## The effective electron mass of crystals of four elements: a screening study

Which of 16 crystals of four elements has an effective electron mass of 0.66 mₑ, within 0.06 mₑ? We calculate the effective electron mass with r2SCAN in VASP, one candidate at a time.

The following table collects the band gap of the candidates, as obtained in earlier calculations.

| candidate | band gap (eV) |
|---|---|
| In2CdSeS3 (P1) | 1.81 |
| Y2AlInN4 (P3m1) | 1.49 |
| V4WMoO16 (C2) | 1.18 |
| HfSi2SnO8 (P2) | 4.33 |
| Al3In2As4P (Cm) | 1.54 |
| SiGeSn2O8 (C2) | 3.30 |
| SrTiAl2O6 (R32) | 2.14 |
| GaInAg2O4 (P2/m) | 0.76 |
| GaIn4AsP4 (R3m) | 0.49 |
| Cs2SiCl2F4 (I4/mmm) | 6.21 |
| Ga4CdSb4Se (R3m) | 0.37 |
| Cd2Pb3Te4Se (Cm) | 0.31 |
| Mg2PbSe2S (Cmc2_1) | 2.48 |
| CaSc2HfO6 (P4/mmm) | 2.02 |
| ZrHf2Ti2O10 (R3m) | 2.12 |
| AlGa2In3N6 (Amm2) | 0.91 |

We can use a trend from earlier results for crystals of four elements: those with a larger band gap mostly show a larger effective electron mass.

We start with Al3In2As4P, which gives 0.11 mₑ. Because the last result is too low, the next choice is Mg2PbSe2S, a crystal with a larger band gap (2.48 eV). It gives 0.95 mₑ. A linear estimate from the last two results places the target near a band gap of 2.16 eV. The nearest remaining candidate is SrTiAl2O6 (2.14 eV), which yields 1.51 mₑ. SrTiAl2O6 does not follow the rule of thumb, since its result lies further from the target. So the band gap is not all that counts, and the search continues. Because the last result is too high, the next choice is In2CdSeS3, a crystal with a smaller band gap (1.81 eV). It gives 0.20 mₑ. The result is too low. Going to a larger band gap leads us to ZrHf2Ti2O10 (band gap 2.12 eV), with a result of 1.72 mₑ. This is too high, so we move to a crystal with a smaller band gap: CaSc2HfO6, with 2.02 eV. It gives 0.69 mₑ. This crystal therefore meets the target of 0.66 mₑ, and the search is complete.